Which of 12 crystals of three elements has a density of 15.53 g/cm³, within 0.30 g/cm³? I worked through them one at a time with PET-OMat-S calculations in UPET 0.3.1.

I started from the mean atomic mass, which is known for all candidates:

| candidate | structure | mean atomic mass (u) |
|---|---|---|
| TaNbN2 | Pm | 75.47 |
| HfVSe4 | P4/mmm | 90.89 |
| CuPdSn2 | Pnnm | 101.85 |
| TaVO4 | Pnc2 | 49.31 |
| Al2BiP | P3m1 | 73.48 |
| TiVO4 | I4_1md | 27.13 |
| CoNi3Si8 | Pmmm | 38.31 |
| CrFePt2 | P4/mmm | 124.50 |
| Hf2GeN4 | P2_1/m | 69.38 |
| Al3CuIr | P3m1 | 67.34 |
| AgGaS2 | Ama2 | 60.43 |
| TmInFe2 | Heusler | 98.86 |

I chose the next candidate using a trend from earlier results: for crystals of three elements, a higher mean atomic mass mostly means a higher density.

The first run, on Al3CuIr, gives 7.19 g/cm³. The value is too low, so CrFePt2 is tried next for its higher mean atomic mass of 124.50 u. It gives 15.52 g/cm³. So this crystal is the answer, after two runs.